# On the number of layers required for a given electron affinity of ZrSe2 (CdI2 type)

To find the number of layers at which ZrSe2 (CdI2 type) has an electron affinity of 5.32 eV (within 0.01 eV), I ran a series of r2SCAN calculations in VASP. Structural relaxation was carried out separately, with PBE+D3(BJ), prior to these calculations. The available settings are limited to 1, 2, 3 and 4 layers, so the answer has to be taken from among these.

At 3 layers, the calculation gives 5.30 eV. Because the result is too low and the trend is not yet known, I ran a second calculation at 1 layer. The result was 5.18 eV. The last step went the wrong way, so the next run was at 4 layers, on the other side. It gave 5.32 eV. With the result inside the tolerance, the search stops at this point.

All of the runs discussed so far are collected in the following table, in the sequence in which they were performed.

```
layers,electron affinity (eV)
3,5.30
1,5.18
4,5.32
```